**Finding the biaxial strain in the (100) plane that gives LaZnPO (P4/nmm) its desired density**

At which biaxial strain in the (100) plane does the density of LaZnPO (P4/nmm) reach 5.67 g/cm³, within 0.01 g/cm³? Calculations with r2SCAN in VASP are used to answer this question. Calculations are available only at the following settings: -1, -0.5, 0, +0.5 and +1 %.

An initial run is made at 0 %, and it gives 5.76 g/cm³. It is well established that stretching a crystal usually lowers its density. As the current result was too high, the setting +1 % was the sensible next choice, and it returned 5.67 g/cm³. With this result inside the tolerance, the search is complete after two runs.